Zr4Cr2C3N3 (P4mm): finding the biaxial strain in the (001) plane that gives the wanted strain normal to the plane

Which biaxial strain in the (001) plane brings the strain normal to the plane of Zr4Cr2C3N3 (P4mm) to 0.5 %, give or take 0.1 %? The calculations below, done with PET-OMat-S in UPET, settle it. The available runs are at -2, -1, +1 and +2 %, and computing at any other setting was not possible.

The first run, at +1 %, gives −0.5 %.

The value so far is too low. Since a crystal that is stretched in a plane usually gets thinner across it, the next setting to try is −2 %, which gave 1.1 %.

Linearly, the last two runs point to about −0.9 %. I used −1 %, the nearest setting, and got 0.5 %.

With that, the target is met within tolerance and no further runs are needed.